# Setting biaxial strain in the (001) plane to reach a given mean nearest-neighbour distance in Si2GeC (P-4m2)

The biaxial strain in the (001) plane giving Si2GeC (P-4m2) a mean nearest-neighbour distance of 2.096 Å (within 0.002 Å) is sought. Each run uses r2SCAN in VASP 6.6.1. Runs are available only at -2, -1, 0, +1 and +2 %.

At 0 %: 2.075 Å. Because stretching a crystal usually moves its atoms apart, a value that is too low calls for a step toward +1 %. Run at +1 %: 2.086 Å. Estimate by straight line: +1.9 %. Next run at +2 %: 2.097 Å. That meets the tolerance. No further runs needed.

For reference, the runs in the order performed:

| strain (%) | mean nearest-neighbour distance (Å) |
|---|---|
| 0 | 2.075 |
| 1 | 2.086 |
| 2 | 2.097 |